Which of 11 crystals of space group R3m has a Drude plasma energy of 5.5 eV, within 0.1 eV? Candidates are calculated one at a time with PBE using VASP.

For reference, the table gives the Fermi velocity of all candidates. The numbers are from earlier calculations.

```json
[
  {"candidate": "TiAl2Ag", "mean Fermi velocity (×10⁵ m/s)": 2.90},
  {"candidate": "TiNbCN", "mean Fermi velocity (×10⁵ m/s)": 6.15},
  {"candidate": "Al2NiCu", "mean Fermi velocity (×10⁵ m/s)": 5.17},
  {"candidate": "TiMoGe", "mean Fermi velocity (×10⁵ m/s)": 3.00},
  {"candidate": "HfTiC", "mean Fermi velocity (×10⁵ m/s)": 3.12},
  {"candidate": "ZrNbCN", "mean Fermi velocity (×10⁵ m/s)": 6.51},
  {"candidate": "NiCu2Ru", "mean Fermi velocity (×10⁵ m/s)": 3.25},
  {"candidate": "TiAl2Co", "mean Fermi velocity (×10⁵ m/s)": 2.13},
  {"candidate": "Al2CoCu", "mean Fermi velocity (×10⁵ m/s)": 3.19},
  {"candidate": "TiCrCN", "mean Fermi velocity (×10⁵ m/s)": 2.78},
  {"candidate": "HfNbCN", "mean Fermi velocity (×10⁵ m/s)": 6.54}
]
```

The choice of candidate relies on earlier results for crystals of space group R3m. In those results, the Drude plasma energy is mostly higher where the Fermi velocity is higher. The first candidate is TiNbCN. Its Drude plasma energy comes out as 6.4 eV. This is too high. So a crystal with a lower Fermi velocity is next: NiCu2Ru, with 3.25 ×10⁵ m/s. It gives 5.5 eV. The result is within the tolerance of the target. This crystal is the answer, found after two runs.